**Biaxial strain in the (001) plane as a control parameter for the strain normal to the plane of ScSi4Sn3 (Pm-3m)**

The biaxial strain in the (001) plane at which the strain normal to the plane of ScSi4Sn3 (Pm-3m) equals -0.76 % within 0.06 % is sought. Calculations are carried out with PBE in VASP 6.6.1. Only the settings -1.5, -0.75, +0.75 and +1.5 % are available for runs.

The search is started at +0.75 %, where -0.38 % is found. The next setting is +1.5 %, since the value so far is too high and a crystal that is stretched in a plane usually gets thinner across it. The run with +1.5 % returns -0.72 %. This is within the tolerance around the target of -0.76 %, and the search is ended after two runs.